We search among 11 crystals of space group Cm that contain oxygen for one with a shear modulus of 34 GPa within 1 GPa, computing one candidate after the other with SevenNet-0 in SevenNet 0.13.0.

Earlier calculations supply the formation energy for all candidates. We list them in the table below.

<table>
<tr><th>candidate</th><th>formation energy (eV/atom)</th></tr>
<tr><td>Zn2Al3InO8</td><td>-2.29</td></tr>
<tr><td>Sc2Al3InCd3O12</td><td>-2.36</td></tr>
<tr><td>TaBi2SbO8</td><td>-1.84</td></tr>
<tr><td>BaSrHfTiO6</td><td>-3.28</td></tr>
<tr><td>YAlGa2O6</td><td>-2.52</td></tr>
<tr><td>Y2Sc2ZrHfO10</td><td>-3.54</td></tr>
<tr><td>MgZn3Cd2O6</td><td>-1.51</td></tr>
<tr><td>MgIn2Cd2SiO8</td><td>-1.79</td></tr>
<tr><td>MgZn5O6</td><td>-1.67</td></tr>
<tr><td>Mg3Sc2Al3InO12</td><td>-2.89</td></tr>
<tr><td>MgZn2CdO4</td><td>-1.63</td></tr>
</table>

For crystals of space group Cm that contain oxygen, earlier results link a higher formation energy mostly to a lower shear modulus. We pick candidates with this in mind. First we compute MgZn5O6 and find a shear modulus of 41 GPa. Since the value is too high, we choose MgZn3Cd2O6, with a higher formation energy of -1.51 eV/atom, and obtain 32 GPa. Fitting a straight line to the last two results places the target at a formation energy of about -1.55 eV/atom. MgZn2CdO4, at -1.63 eV/atom, is the closest of those left, and its result is 33 GPa. That matches the target 34 GPa within the tolerance, and the search stops at this crystal after three runs.